## Searching among crystals that contain cadmium for a target minimum optical phonon frequency

We search 10 crystals that contain cadmium for one with a minimum optical phonon frequency of 20.7 cm⁻¹ to within 3.0 cm⁻¹. Candidates are calculated one after another using PET-MAD-S 1.6 in UPET. Values of the bulk modulus are already available for all candidates from earlier calculations and are summarized in the following table.

| candidate | structure | bulk modulus (GPa) |
|---|---|---|
| CdSnTeSe | P3m1 | 32.3 |
| Zn2CdHgTe4 | Cm | 42.4 |
| SrCdF4 | P4/mmm | 90.1 |
| CaMg2CdS4 | Cm | 53.1 |
| Mg3CdTe3S | Pmm2 | 40.7 |
| CsLaCdN2 | Cmc2_1 | 58.0 |
| CdSnBiSb | R3m | 36.1 |
| CdIrSi3 | I4mm | 123.7 |
| K2Cd2SbP | P3m1 | 22.4 |
| MgZn2CdS4 | Pm | 66.4 |

Earlier results for crystals that contain cadmium show that those with a higher bulk modulus mostly have a higher minimum optical phonon frequency. This tendency guides the choice among the candidates. A first calculation for MgZn2CdS4 yields 58.0 cm⁻¹. This is too high, so a crystal with a lower bulk modulus comes next: CdSnTeSe, whose bulk modulus is 32.3 GPa. It gives 43.6 cm⁻¹. With the result above the target, we continue with K2Cd2SbP, whose bulk modulus is lower at 22.4 GPa. It gives 22.0 cm⁻¹. This crystal matches the target of 20.7 cm⁻¹ within the tolerance and is the one that was looked for.